**Finding the share of Ga replaced by Al that gives Ga5InN6 (R3) a chosen band gap**

At which share of Ga replaced by Al does the band gap of Ga5InN6 (R3) come to 3.3 eV? The tolerance is 0.1 eV. To answer this, I ran HSE06@PBE calculations in GPAW. A relaxation with PBEsol was done first. The calculations here use the resulting structures. The set of possible settings is 0, 40, 60, 80 and 100 %, and no others can be run.

The first run, at 80 %, gives 3.9 eV. The result is above the target. With only one run, the direction is not yet known. A second run at 100 % gives 4.2 eV. Following a straight line through the last two points, the target lies near 40 %. The next run is therefore at 40 %. It gives 3.3 eV. This value is close enough to 3.3 eV. No further runs are needed.